The aim was to find, among 9 crystals of space group P-4m2, a crystal whose band gap is 1.346 eV to within 0.200 eV. Each candidate was calculated separately using PBE0 in VASP. The crystal structures had been relaxed with PBE before these calculations.

Each candidate's mean atomic mass, which was available beforehand, is given below.

<table>
<tr><th>candidate</th><th>mean atomic mass (u)</th></tr>
<tr><td>SiGe3</td><td>61.49</td></tr>
<tr><td>Zr2NiPdSn2</td><td>97.50</td></tr>
<tr><td>Hg2TeS</td><td>140.21</td></tr>
<tr><td>Ti2NiPtSi2</td><td>67.61</td></tr>
<tr><td>Ba3Sr3Ge2S2</td><td>88.42</td></tr>
<tr><td>Zn2TeS</td><td>72.60</td></tr>
<tr><td>Cd2TeS</td><td>96.12</td></tr>
<tr><td>ZrHf3O8</td><td>62.89</td></tr>
<tr><td>HfTiO4</td><td>48.39</td></tr>
</table>

Among crystals of space group P-4m2, a higher mean atomic mass has generally gone together with a smaller band gap in earlier results. The selection here is guided accordingly.

1. The calculation for Ba3Sr3Ge2S2, the first candidate, gives 0.567 eV.
2. Too low, so Ti2NiPtSi2 was next, as its mean atomic mass of 67.61 u is lower. The result was 1.466 eV.

This crystal is accordingly the one that was being looked for, and no further candidates need to be examined.